A search over the pressure for a chosen mean nearest-neighbour distance of NaInCl4 (R-3m)

This search aims to find the pressure at which NaInCl4 (R-3m) attains a mean nearest-neighbour distance of 2.6217 Å, to within 0.0040 Å, using PBEsol calculations in VASP 6.6.1. Runs were possible at 0, 1.5, 3 and 4.5 GPa and at no other settings, which limits the question to these points.

Starting at 0 GPa, the calculation returns 2.6465 Å. The value so far was too high. Because pressure usually brings the atoms closer together, the next run used 1.5 GPa, which gave 2.6208 Å. The value is therefore acceptable, and the search concludes after two runs in total.